The question here is at which biaxial strain in the (11-20) plane the density of LuGaO3 (P6_3/mmc) reaches 8.139 g/cm³, within 0.009 g/cm³. I answered it with PBE calculations in VASP 6.6.1. I could run the calculations only at the following settings: -2.4, -1.6, -0.8 and 0 %.

A first run at -0.8 % resulted in 8.073 g/cm³.
It is known that stretching a crystal usually lowers its density. Because the current value was too low, this pointed to -1.6 % as the next setting, and the run there gave 8.136 g/cm³.
The result meets the target of 8.139 g/cm³ within the tolerance, which ended the search after two runs.